The question is which of 9 antimony-doped crystals has a substitution energy of 2.94 eV, within 0.20 eV. I calculate the substitution energy for one candidate at a time with PET-OMat-S in UPET. Known values of the distance to the site's neighbours, from earlier calculations, for each candidate:

```
candidate   crystal structure                                                              defect  mean distance to neighbours (Å)
MgSe                 wurtzite                                          Sb-doped, cell of 48 atoms                             2.72
Y5Si3                P6_3/mcm                                          Sb-doped, cell of 32 atoms                             3.27
La2Ti2O7                Fd-3m                                          Sb-doped, cell of 44 atoms                             2.03
ScAuSn           half-Heusler                                          Sb-doped, cell of 24 atoms                             2.86
Zr3SiO8                  Cmmm                                          Sb-doped, cell of 24 atoms                             2.14
ZnS                    P6_3mc                                          Sb-doped, cell of 48 atoms                             2.55
Ge3N4                   I-43d                                          Sb-doped, cell of 28 atoms                             2.00
ZnSe                 wurtzite  Sb-doped, +2% biaxial strain in the (0001) plane, cell of 36 atoms                             2.56
Hf2Ta3NbN6              P-6m2                                          Sb-doped, cell of 48 atoms                             2.36
```

Guide for the search: among antimony-doped crystals, earlier results show that a larger distance to the site's neighbours mostly comes with a lower substitution energy.

1. For the first candidate, Sb-doped Y5Si3, the result is -0.59 eV.
2. With the result below the target, I go to a smaller distance to the site's neighbours and calculate Sb-doped ZnSe (2.56 Å). It gives 2.08 eV.
3. Drawing a straight line through the last two results gives a distance to the site's neighbours of about 2.33 Å for the target. Of those left, Sb-doped Hf2Ta3NbN6 is closest, at 2.36 Å. The result is 5.76 eV.
4. A straight line through the last two results puts the target at a distance to the site's neighbours of about 2.51 Å. Among the remaining candidates, Sb-doped ZnS comes nearest (2.55 Å). It gives 3.07 eV.

The calculation for Sb-doped ZnS gives 3.07 eV, which meets the target of 2.94 eV. The search is finished after four runs.